### A search of crystals of space group Amm2 for a given density of states near the Fermi level

Which of 8 crystals of space group Amm2 reaches a density of states near the Fermi level of 1.0 states/eV per atom, within 0.1 states/eV per atom? Candidates are calculated one after another with WC in Quantum ESPRESSO. The calculations used structures previously relaxed with PBEsol.

Each candidate's mean atomic mass is known in advance:

```
candidate    mean atomic mass (u)
CsB3C5                       25.0
BaB3C5                       25.5
La2AuPdSi4                   86.7
Ni2Pd3PtSi3                  79.6
La2CoPdSi4                   69.4
MgScGe2                      53.6
Ba2SiGe                      93.8
Hf2NiCu                     119.8
```

Earlier results for crystals of space group Amm2 show that those with a higher mean atomic mass mostly have a higher density of states near the Fermi level. This guides the choice of the next candidate. Ni2Pd3PtSi3 is calculated first and gives 0.2 states/eV per atom. Hf2NiCu follows, chosen for its higher mean atomic mass of 119.8 u. Result: 1.0 states/eV per atom. That meets the target within the tolerance. This crystal is the one sought, and the search ends here.